At what share of Cl replaced by Br does the transverse speed of sound of LiCl (rock salt) come to 3.291 km/s, within a tolerance of 0.050 km/s? This is settled by calculations at the PBE level in CP2K 2026.2. Calculations are, however, available only at 0, 25, 50, 75 and 100 %, so the answer must be drawn from these settings alone.

The calculation at 50 % returns 2.658 km/s. To learn how the value responds, a second calculation is carried out at 75 %, the first having come out too low. It yields 2.457 km/s. The direction was wrong. A run at 25 %, on the opposite side, gives 2.934 km/s. The direction was correct and the distance insufficient. A run at 0 %, further along, gives 3.322 km/s. This agrees with the target of 3.291 km/s to within the tolerance, and the search ends after four runs.